**Crystals of three elements screened for a target density**

There are 14 crystals of three elements to choose from. We look for one with a density of 5.5 g/cm³, within 0.3 g/cm³. The density is calculated with PET-MAD-S 1.6 in UPET, one candidate at a time.

The mean atomic mass is already known for each candidate. The table lists it.

| candidate | mean atomic mass (u) |
|---|---|
| NbNF (Cmmm) | 41.97 |
| Li5NCl2 (R-3m) | 14.95 |
| Cu2AgSn (R-3m) | 88.42 |
| Y5Si3B (P6_3/mcm) | 59.96 |
| MgHf3N4 (Pm-3m) | 76.98 |
| AgPN2 (I-42d) | 41.71 |
| Sb2Te2S (P2_1/m) | 106.16 |
| TaO2F (P4/mmm) | 57.99 |
| Zr2RuN (P6_3/mmc) | 74.38 |
| Ca2NCl (R-3m) | 32.40 |
| Sr3V2O8 (R-3m) | 37.90 |
| Ge4Pb7C3 (R3m) | 126.93 |
| TaWGe4 (P4/mmm) | 109.22 |
| Ta3V7Ge6 (P-62m) | 83.45 |

The choice is guided by earlier results for crystals of three elements. In those, the mean atomic mass and the density mostly increase together. A higher mean atomic mass therefore points to a higher density.

First comes Sr3V2O8. The calculated density is 4.5 g/cm³.

The last result is too low. We therefore try NbNF, whose mean atomic mass of 41.97 u is higher. This gives 5.5 g/cm³.

This crystal meets the tolerance. The search ends after two runs.